For BaSe (rock salt), the pressure was varied to bring the longitudinal speed of sound to 4.000 km/s, within 0.020 km/s. Each run was a PBEsol calculation in Quantum ESPRESSO 7.5. Because runs were possible at 0, 1.5, 3 and 6 GPa only, the search was restricted to this set of settings.

The search began at 0 GPa, with a result of 3.731 km/s.
Since the first run had been at the end of the available settings and its value was too low, the remaining candidates all lay on one side. Running 1.5 GPa next gave 3.877 km/s.
A linear estimate based on the last two runs gave about 2.8 GPa. The run at the nearest available setting, 3 GPa, gave 4.002 km/s.
As this was close enough to 4.000 km/s, the search was finished.